For ZnPdW6 (P4/mmm), the strain along [110] under uniaxial stress is varied until the calculated mean nearest-neighbour distance equals 2.752 Å within 0.005 Å. All runs use PET-OMAD-S in UPET. Calculations are available only at the settings -2.4, -1.6, -0.8 and 0 %.

At 0 %, the first calculation yields 2.766 Å. The value so far is too high. Since stretching a crystal usually moves its atoms apart, the next run used -0.8 %, which gave 2.764 Å. The value moved toward the target without reaching it. Continuing in the same direction, a run at -1.6 % gives 2.741 Å. Although the target of 2.752 Å lies between the results for -1.6 % and -0.8 %, which are adjacent settings, neither result is within the tolerance. Of the two, -1.6 % comes closest, giving 2.741 Å. Interpolating linearly between them, the target would be reached at about -1.22 %.